Target: elastic constant C12 of 151.38 GPa ± 5.00 GPa among 10 crystals of three elements. Candidates are calculated one by one with PET-OMat-S in UPET. The table lists the volume per atom of each candidate, taken from earlier calculations.

<table>
<tr><th>candidate</th><th>structure</th><th>volume per atom (Å³)</th></tr>
<tr><td>Al4CuRh5</td><td>P4/mmm</td><td>13.432</td></tr>
<tr><td>MgAgSb</td><td>P4/nmm</td><td>22.833</td></tr>
<tr><td>Al2CuRh</td><td>P4mm</td><td>14.001</td></tr>
<tr><td>MnWF6</td><td>R-3</td><td>16.663</td></tr>
<tr><td>Cu2RhIr</td><td>P3m1</td><td>13.325</td></tr>
<tr><td>In2SbP</td><td>R-3m</td><td>25.138</td></tr>
<tr><td>In3AsP2</td><td>I-4m2</td><td>27.484</td></tr>
<tr><td>LaCu3Pt2</td><td>P6/mmm</td><td>17.158</td></tr>
<tr><td>Zn2AuRe</td><td>P4/mmm</td><td>15.288</td></tr>
<tr><td>Y2MgS4</td><td>P-6m2</td><td>28.318</td></tr>
</table>

For crystals of three elements, earlier results link volume per atom and elastic constant C12: where the volume per atom is larger, the elastic constant C12 is mostly lower. This sets the order of the search. The search starts at Zn2AuRe, which gives an elastic constant C12 of 138.61 GPa. Below target. Next is Al4CuRh5, with a smaller volume per atom of 13.432 Å³: 136.63 GPa. Al4CuRh5 does not follow the trend in volume per atom and moves away from the target. Proceeding with the remaining candidates. To bring the value up, Cu2RhIr is chosen for its smaller volume per atom (13.325 Å³). Result: 149.66 GPa. This crystal meets the target within the tolerance. The search stops here.